### A target elastic constant C44 among crystals of two elements

Target: an elastic constant C44 of 60.30 GPa, within 5.00 GPa, among 11 crystals of two elements. Candidates are computed one by one using AM05 in SIESTA.

Each candidate's mean nearest-neighbour distance, from earlier calculations:

| candidate | mean nearest-neighbour distance (Å) |
|---|---|
| BaO (rock salt) | 2.7689 |
| NaAu2 (P6/mmm) | 2.7917 |
| NbC (rock salt) | 2.2245 |
| GaP (zinc blende) | 2.3695 |
| InN (zinc blende) | 2.1777 |
| KCl (rock salt) | 3.1817 |
| TaB (rock salt) | 2.2774 |
| PtSb (NiAs type) | 2.7544 |
| AlP (zinc blende) | 2.3788 |
| AgBr (zinc blende) | 2.6988 |
| NiO (R-3m) | 2.0588 |

For crystals of two elements, earlier results mostly pair a larger mean nearest-neighbour distance with a lower elastic constant C44, and this guides the search.

Starting with InN, the elastic constant C44 comes out as 75.98 GPa.

Since the value is too high, we pick TaB with its larger mean nearest-neighbour distance (2.2774 Å) and obtain 130.98 GPa.

Contrary to the rule of thumb, TaB moved the result away from the target. The mean nearest-neighbour distance alone does not decide, and the search continues. Since the value is too high, we pick AgBr with its larger mean nearest-neighbour distance (2.6988 Å) and obtain 7.09 GPa.

Too low. Next is GaP, with the smaller mean nearest-neighbour distance of 2.3695 Å, giving 67.57 GPa.

A linear estimate from the last two results points to a mean nearest-neighbour distance near 2.4091 Å, so we take AlP (2.3788 Å), the nearest remaining, and get 59.38 GPa.

The result is within tolerance, so this is the crystal sought, and the search ends after five runs.